In2S3 (P-3m1): finding the biaxial strain in the (0001) plane for a given strain normal to the plane

For In2S3 (P-3m1), which biaxial strain in the (0001) plane gives a strain normal to the plane of -0.916 %, within 0.200 %? Each run is a PBE+D3(BJ) calculation in VASP. The set of possible settings is fixed. It consists of -2, -1, +1 and +2 %.

First run: -1 %, giving 0.794 %.

Because a crystal that is stretched in a plane usually gets thinner across it and the current value is too high, the next setting to try is +2 %. This yields -1.680 %.

A straight line through the last two runs reaches the target at about +1.1 %. The nearest available setting is +1 %. It gives -0.825 %.

That meets the tolerance, and the search stops after three runs.